## Search for the biaxial strain in the (110) plane that gives TiPtGe (half-Heusler) the wanted density

For TiPtGe (half-Heusler), the biaxial strain in the (110) plane was sought at which the calculated density equals 9.775 g/cm³ within 0.030 g/cm³. All runs used r2SCAN in VASP. Only the settings -3, -1.5, 0, +1.5 and +3 % were accessible in the calculations.

The first run, at -1.5 %, gives 10.128 g/cm³. Given that stretching a crystal usually lowers its density, and that the value so far is too high, the next setting is 0 %. It gives 9.953 g/cm³.

The linear estimate based on the last two runs is about +1.5 %. Running at the nearest available setting, +1.5 %, yields 9.787 g/cm³. With this value inside the tolerance, the search is complete.